A search is made among 11 crystals that contain palladium for a transverse speed of sound of 2.93 km/s, within 0.05 km/s. One candidate at a time is calculated, with PET-OMat-S in UPET. Known volume per atom of the candidates, from previous calculations:

\begin{tabular}{lr}
\hline
candidate & volume per atom (Å³) \\
\hline
LiMgPd2 (Heusler) & 14.86 \\
Pd3PtIr2Ge3 (Pm) & 15.48 \\
Co3Pd (P-6m2) & 12.15 \\
Ti4Pd7Ge6 (Im-3m) & 16.00 \\
Ni3Pd2PtRu2 (Pmm2) & 13.35 \\
InCuPd2 (I4/mmm) & 15.68 \\
Fe4Pd (I4/mmm) & 12.65 \\
PdTe2 (CdI2 type) & 25.36 \\
NiPd2RuGe2 (P-4m2) & 14.72 \\
Co4Pd (I4/mmm) & 11.83 \\
VPdSi2 (Pmc2\_1) & 14.44 \\
\hline
\end{tabular}

The choice was guided by earlier results for crystals that contain palladium: where the volume per atom is larger, the transverse speed of sound is mostly lower.

The search starts with NiPd2RuGe2, for which a transverse speed of sound of 1.96 km/s is obtained.

To bring the result up, Co4Pd is calculated next, with a smaller volume per atom of 11.83 Å³. It gives 3.03 km/s.

The last two results, joined by a straight line, point to a volume per atom of about 12.10 Å³. Nearest among those left is Co3Pd (12.15 Å³), which gives 2.91 km/s.

The target of 2.93 km/s is met by this crystal. The search is complete after three runs.